## How to screen crystals of three elements for a target band gap

This search goes through 13 crystals of three elements to find one with a band gap of 2.037 eV, within 0.200 eV. The band gap is calculated with HSE06 in VASP, one candidate at a time. These calculations start from structures that had already been relaxed with PBE.

To guide the choice, the table below gives the known mean atomic mass for every candidate.

```
candidate         structure  mean atomic mass (u)
PbTiO3     cubic perovskite                  60.6
K3Mn2Cl7             I4/mmm                  39.6
Si3Ge4Pb              P-43m                  72.7
RuPbO3     cubic perovskite                  71.3
Be4Se3S               P-43m                  38.1
BaPbO3     cubic perovskite                  78.5
ScBiO3             P6_3/mmc                  60.4
NaTaO3                  R3c                  50.4
Ge2CO6                 C222                  28.1
Al5AsP4                 R3m                  33.4
HfTi3O8               P-4m2                  37.5
ZnGeO3                 C2/c                  37.2
YTaO4                 P-4m2                  55.6
```

Among crystals of three elements, those with a higher mean atomic mass have mostly shown a smaller band gap in earlier results. That rule guides the choice here. As a first try, BaPbO3 gives 0.000 eV. This is too low, so a crystal with a lower mean atomic mass is taken next: ScBiO3, with 60.4 u. It gives 2.063 eV. This time ScBiO3 gives 2.063 eV, which is within the tolerance. We can stop after two runs.